**Band gap screening across crystals that contain thallium**

This section searches 13 crystals that contain thallium for one with a band gap of 0.42 eV to within 0.08 eV, calculating the band gap of each candidate in turn with PBEsol in the unnamed code.

Candidates and their known mean atomic mass:

```
candidate         structure  mean atomic mass (u)
ZrTlCuSe3              Cmcm                    99
TlBiS2               P4/mmm                   119
Tl2O                   R-3m                   142
TlZnBr3    cubic perovskite                   102
KTlSe2               I4/mcm                   100
TlBiS2                 R-3m                   119
Rb2TlRhF6             Fm-3m                    59
TlBiSe2                R-3m                   143
TlBiTe2                R-3m                   167
TlCl              CsCl type                   120
TlPt                 P6/mmm                   200
TlO3I                   R3m                    76
TlMnCl3               Pm-3m                    73
```

Among crystals that contain thallium, a higher mean atomic mass mostly goes with a smaller band gap, according to earlier results. The choice of the next candidate follows this trend. The search begins with TlBiTe2, for which the calculated band gap is 0.20 eV. The value is below the target. The next candidate, TlBiSe2, has a lower mean atomic mass (143 u) and gives 0.07 eV. The rule fails for TlBiSe2, whose result is further from the target. The mean atomic mass is not all that counts. Since the result falls short of the target, the search turns to TlCl, whose mean atomic mass is lower, at 120 u. Its result is 1.79 eV. By a linear estimate, the target corresponds to a mean atomic mass of roughly 138 u. Of those left, Tl2O, at 142 u, is the closest and yields 0.38 eV. This meets the target within the tolerance, and the search among the crystals ends here.